Calculations with MACE-MPA-0 in MACE are used to identify which of 12 crystals of space group P-3m1 that contain oxygen reaches a volume per atom of 10.661 Å³, within 0.200 Å³, by taking the candidates one at a time. For each candidate, the mean atomic mass is known in advance, as shown in the following table.

```
candidate   mean atomic mass (u)
Ca3Sc2HfO9                  35.5
Li2AlGaO4                   21.8
Ba2SrTi3O9                  43.3
LaSc2BiO6                   53.4
Ba2SrZr3O9                  52.0
ScAl2GaO6                   26.5
Li2GaInO4                   32.8
LuYO3                       62.4
LuIn2BiO6                   71.0
Ba2SrHf3O9                  69.4
BaSr2Zr3O9                  48.7
La2YSc3O9                   43.0
```

Among crystals of space group P-3m1 that contain oxygen, a higher mean atomic mass has mostly gone together with a larger volume per atom in earlier results, and the search uses this to decide which candidate to try. The search begins with Li2GaInO4, which yields 12.637 Å³. Since the value lies above the target, we turn to a crystal with a lower mean atomic mass, namely Li2AlGaO4 with 21.8 u, and obtain 10.677 Å³. Because this result meets the target of 10.661 Å³ within the tolerance, this crystal is the one the search was after.